On the choice of pressure that gives In2Ge2O7 (C2/m) a desired minimum direct gap

This section follows a search for the pressure that gives In2Ge2O7 (C2/m) a minimum direct gap of 2.259 eV, within 0.030 eV, the minimum direct gap being calculated with PBEsol in VASP 6.6.1. At our disposal are runs at the settings 0, 5, 10 and 15 GPa and at no others, and it is within this set that the answer has to be found.

At 0 GPa, the starting point, the result is 1.986 eV.
Since the first run used a boundary setting and fell short of the target, there was no choice about the direction in which to proceed. The following run, with 10 GPa, gave 2.446 eV.
On a linear estimate based on the last two runs the target lies at roughly 5.9 GPa. Of the settings available, 5 GPa comes closest, and there the result is 2.249 eV.
This meets the target 2.259 eV within the tolerance, which concludes the search after three runs.